# A screen of crystals that contain silver for a chosen minimum optical phonon frequency

Which of 11 crystals that contain silver has a minimum optical phonon frequency of 137 cm⁻¹, within 4 cm⁻¹? Candidates were calculated one after another with r2SCAN in the unnamed plane-wave code.

Values of the volume per atom from earlier calculations are available for all candidates and are collected in the table below.

```
candidate    structure  volume per atom (Å³)
In2NiAg          F-43m                  17.9
Ag5Sn               C2                  18.2
AgBr          wurtzite                  30.5
InAgO2            R-3m                  14.8
LiAl2AgTe4         I-4                  30.4
La2CuAg         P4/mmm                  25.9
AlNiAg2          F-43m                  14.7
InAgAuSb          P3m1                  23.1
LiAgB2Se4          I-4                  18.5
AlAgTe2          I-42d                  30.7
AgW3        Cu3Au type                  15.9
```

Among crystals that contain silver, a larger volume per atom has mostly gone with a lower minimum optical phonon frequency in earlier results. The search was guided by this relation.

We began with In2NiAg, whose minimum optical phonon frequency comes out as 56 cm⁻¹.

Next, AlNiAg2 was chosen for its smaller volume per atom of 14.7 Å³, since the previous value was too low. It yields 136 cm⁻¹.

This crystal is therefore the one sought, and the search ended after two runs.